**Screening crystals that contain thallium by effective hole mass**

Here the goal is an effective hole mass of 0.75 mₑ, to within 0.04 mₑ, among 12 crystals that contain thallium. I did the calculations one by one with PBE in VASP 6.6.1.

For each candidate, the band gap is known from earlier calculations and is shown below.

```
candidate           structure  band gap (eV)
NbTl3Se4                I-43m          2.112
Tl2BrCl                P4/mmm          2.062
Tl2SnPbICl5              Pmmm          1.054
TiTl2As2S6                P-3          0.860
GaTlTeSe               P4/mbm          0.619
TiTl2CdTe4              I-42m          1.005
SrLaTlWO6               F-43m          2.272
TlCl              zinc blende          3.258
InTlTe2                I4/mcm          0.579
InTlBrCl                 P4mm          1.722
TlPbI3       cubic perovskite          1.425
LaTlCdMoO6              F-43m          1.892
```

For crystals that contain thallium, earlier results show that those with a larger band gap mostly have a larger effective hole mass, so I used that to guide the choice.

I started with Tl2BrCl, which gives 0.44 mₑ. To bring the value up, SrLaTlWO6 is chosen for its larger band gap (2.272 eV). Result: 0.99 mₑ. A linear estimate from the last two results gives a band gap of roughly 2.180 eV, so I went with NbTl3Se4 (2.112 eV), the closest left, and got 0.73 mₑ. That matches 0.75 mₑ, so this is the crystal I was after, found in three runs.